Among 10 crystals that contain oxygen, which one comes to a density of 5.90 g/cm³, within 0.10 g/cm³? To find out, RPBE calculations are run in SIESTA, one crystal at a time.

The table below gives the known mean atomic mass of each candidate.

| candidate | structure | mean atomic mass (u) |
|---|---|---|
| SiO2 | I4_1/amd | 20.0 |
| Ba2ScNbO6 | Fm-3m | 50.9 |
| Si2SnO6 | C222 | 30.1 |
| LaAlO3 | cubic perovskite | 42.8 |
| Sc2O3 | R-3c | 27.6 |
| Mg3ZnO4 | Cmmm | 25.3 |
| HfTiSi2O8 | Immm | 34.2 |
| La3Ti2N3O4 | Immm | 51.5 |
| Al3InO6 | R3 | 29.2 |
| AlInO3 | R3c | 38.0 |

The choice is guided by a trend seen earlier for crystals that contain oxygen. Those with a higher mean atomic mass mostly show a higher density.

1. Candidate 1 is Mg3ZnO4. The calculation gives 4.13 g/cm³.
2. Since the value lies below the target, we take LaAlO3, whose mean atomic mass is higher at 42.8 u. Its result is 6.30 g/cm³.
3. From the last two results, a straight line meets the target at a mean atomic mass of roughly 39.6 u. Among those left, AlInO3 is nearest with 38.0 u, and its result is 5.86 g/cm³.

Since this lies within the tolerance, the search ends with this crystal.